### Search over biaxial strain in the (100) plane for a set mean nearest-neighbour distance of YSc2AlN4 (Cm)

Question: at which biaxial strain in the (100) plane does the mean nearest-neighbour distance of YSc2AlN4 (Cm) reach 2.1417 Å, within 0.0006 Å? Calculations with PET-OMAD-S in UPET are used to find out. Calculations are limited to -1.5, -0.75, 0, +0.75 and +1.5 %.

The first setting tried is 0 %, which gives 2.1465 Å. Stretching a crystal usually moves its atoms apart. With the value too high, that points to -0.75 % as the next setting. Result: 2.1430 Å. Moving further in the same direction, to -1.5 %, gives 2.1402 Å. Neighbouring settings -1.5 % and -0.75 % bracket 2.1417 Å, and neither result is within the tolerance. So no setting is found. -0.75 % comes closest with 2.1430 Å. Interpolating linearly gives about -1.10 % for the target.

For reference, here is the full list of runs so far, oldest first.

```
strain (%)  mean nearest-neighbour distance (Å)
0                                        2.1465
-0.75                                    2.1430
-1.5                                     2.1402
```